Looking through crystals of space group P-6m2 for a given Fermi velocity

Among 13 crystals of space group P-6m2, I searched for one with a Fermi velocity of 10.3 ×10⁵ m/s, to within 0.3 ×10⁵ m/s, calculating candidates one by one with PBE in the unnamed code. The mean atomic mass is already known for every candidate and is listed below.

\begin{tabular}{lr}
\hline
candidate & mean atomic mass (u) \\
\hline
Ni2SeS & 57.10 \\
RhRu3 & 101.53 \\
TaNbP2 & 83.95 \\
SrTiN2 & 40.88 \\
HfRuN2 & 76.89 \\
Cu2SeS & 59.53 \\
Cd2Bi & 144.60 \\
TiNbC2 & 41.20 \\
BaTiN2 & 53.30 \\
Ag2SnBi & 135.86 \\
ZrNbC2 & 52.04 \\
HfVN2 & 64.36 \\
HfNbC2 & 73.85 \\
\hline
\end{tabular}

For crystals of space group P-6m2, earlier results suggest that the Fermi velocity is mostly higher when the mean atomic mass is higher. I pick the next candidate with this in mind.

1. For Cu2SeS, the first candidate, I get 4.4 ×10⁵ m/s.
2. The value falls short, so the next candidate is Ag2SnBi, with the higher mean atomic mass of 135.86 u. I get 10.2 ×10⁵ m/s.

This crystal meets the target within the tolerance, and I stopped after two runs.